### Screening crystals of two elements for a chosen maximum zone-centre phonon frequency without LO shift

Among 11 crystals of two elements, one with a maximum zone-centre phonon frequency without LO shift of 253.56 cm⁻¹, within 7.00 cm⁻¹, is sought. Candidates are calculated one at a time with optB86b-vdW in VASP. The mean nearest-neighbour distance of each candidate, known from earlier calculations, is listed below.

```
candidate             mean nearest-neighbour distance (Å)
Mg3Bi2 (P-3m1)                                       2.98
Na3As (P6_3/mmc)                                     2.94
LiZn (CsCl type)                                     2.66
PaIr3 (Cu3Au type)                                   2.88
NbAu2 (P6/mmm)                                       2.71
MoC (rock salt)                                      2.18
NbTe2 (CdI2 type)                                    2.80
LuPt3 (Cu3Au type)                                   2.87
CrN (rock salt)                                      2.06
Pt2Si (antifluorite)                                 2.48
WSe2 (P6_3/mmc)                                      2.55
```

The choice is guided by earlier results for crystals of two elements, in which the maximum zone-centre phonon frequency without LO shift is mostly lower where the mean nearest-neighbour distance is larger.

For LuPt3, the first candidate, the maximum zone-centre phonon frequency without LO shift comes out as 167.51 cm⁻¹. The result is too low, which points to a smaller mean nearest-neighbour distance. The next candidate is therefore Pt2Si, with a mean nearest-neighbour distance of 2.48 Å, and it gives 323.65 cm⁻¹. Drawn through the last two results, a straight line meets the target at a mean nearest-neighbour distance of about 2.66 Å. Nearest among those left is LiZn, at 2.66 Å. It yields 339.25 cm⁻¹. For LiZn, the result departs from the target despite the rule of thumb. The mean nearest-neighbour distance is evidently not the only factor, and the search proceeds. Since the result is too high, NbTe2 is taken next, with its larger mean nearest-neighbour distance of 2.80 Å. It gives 256.46 cm⁻¹. With this value inside the tolerance, the search is complete after four runs.